### Solution sheet: thickness of a film with (11-20) faces and the ionisation energy of AlAs (wurtzite)

Goal: the thickness of a film with (11-20) faces where AlAs (wurtzite)'s ionisation energy comes to 5.68 eV, within 0.01 eV. Calculations are done with rSCAN in GPAW 26.7.0. Relaxation of the structures was done earlier, with r2SCAN. Runs are possible only at 6, 10, 14 and 18 Å.

At 6 Å, the first run gives 5.78 eV. The first run sat at an end of the range. Its value was too high. So only the settings on one side are left. We try 14 Å next and get 5.67 eV. The value lies within the tolerance, so we stop.